### V2WO6 (P4_2/mnm): setting the uniaxial stress by changing the strain along [100] under uniaxial stress

For V2WO6 (P4_2/mnm), the strain along [100] under uniaxial stress is changed until the uniaxial stress is −1.06 GPa, within 0.20 GPa. All runs are done with PBEsol in the unnamed code. Only the values -1.5, -0.75, +0.75 and +1.5 % can be sampled in the calculations.

The starting point is +0.75 %. It gives 1.14 GPa. The last value was too high. It is known that more stretching needs more tensile stress. This points to −1.5 % as the next setting. The run gave −2.12 GPa. From a straight line through the last two points, the target lies at about −0.77 %. The run at −0.75 % gives −1.07 GPa. This value is close enough to the target. The search is complete after three runs.